Crystals of space group C222_1: looking for a chosen band gap

Among 14 crystals of space group C222_1, we want one whose band gap comes to 3.232 eV, within 0.100 eV. Calculations run one candidate at a time with r2SCAN in VASP. We took structures that had already been relaxed with PBEsol. The table below lists the mean atomic mass of each candidate, which is already known.

```
candidate  mean atomic mass (u)
Ga2InN3                      49
Ga2InAs3                     80
Na2ZnGeO4                    31
LuSc2TaO7                    51
ZnCdHgSe3                   103
Ga3SbAs2                     80
Na2ZnSnO4                    37
GeO2                         35
SiO2                         20
MgZn2S3                      42
La3TaO7                      65
SnO2                         50
SnSiO4                       35
Sc3TaO7                      39
```

Earlier results for crystals of space group C222_1 show that those with a higher mean atomic mass mostly have a smaller band gap, which helps choose where to look next.

The search begins with Ga2InN3. Its band gap is 1.158 eV. Too low a value calls for a lower mean atomic mass. The candidate SiO2, with 20 u, is calculated next and gives 6.231 eV. A linear estimate based on the last two results gives a mean atomic mass of roughly 37 u. Among those left, Na2ZnSnO4 is closest at 37 u. Its result is 2.225 eV. Below the target. Na2ZnGeO4 has a lower mean atomic mass, 31 u, and gives 3.229 eV. This crystal meets the requirement, which finishes the search after four runs.